A prescribed band gap for CdS (zinc blende) and the strain along [110] under uniaxial stress required to reach it

It is asked at which strain along [110] under uniaxial stress the band gap of CdS (zinc blende) reaches 0.92 eV, within 0.01 eV. The question is answered by calculations with LDA in VASP 6.6.1. The settings open to calculation are restricted to 0, +1, +2 and +3 %.

The starting point is 0 %, for which 0.95 eV is found. The first run was made at the outermost setting available, and the value it gave lies above the target. Only settings on one side therefore remain, and the next run is made at +1 %, which gives 0.92 eV. This is within the tolerance, and the search ends.